# Finding a crystal with a given band gap among crystals that contain magnesium

Aim: among 9 crystals that contain magnesium, find one with a band gap of 1.76 eV, within 0.09 eV. Candidates are calculated one by one with WC in Elk 10.4.9. The structures used here were first relaxed with PBE. The table gives the known mean atomic mass of each candidate.

```
candidate                 mean atomic mass (u)
MgZn3S4 (Pmm2)                              44
Mg4Se3S (Pm-3m)                             46
MgSe (rock salt)                            52
KMgF3 (cubic perovskite)                    24
Mg2ZnCdSe4 (P-42m)                          68
MgPb2SeS2 (Immm)                            97
LiMg2Ga (Heusler)                           31
Mg3CdSe4 (P-43m)                            63
MgS (rock salt)                             28
```

Guide for the search: in crystals that contain magnesium, earlier results pair a higher mean atomic mass mostly with a smaller band gap. For MgS, calculated first, the result is 2.71 eV. Since the value is above the target, Mg4Se3S follows, with its higher mean atomic mass of 46 u. It gives 1.88 eV. The last two results, joined by a straight line, place the target near a mean atomic mass of 49 u. Of the remaining candidates, MgSe (52 u) is closest. Result 1.76 eV. The target was 1.76 eV, and this crystal meets it. Search stopped after three runs.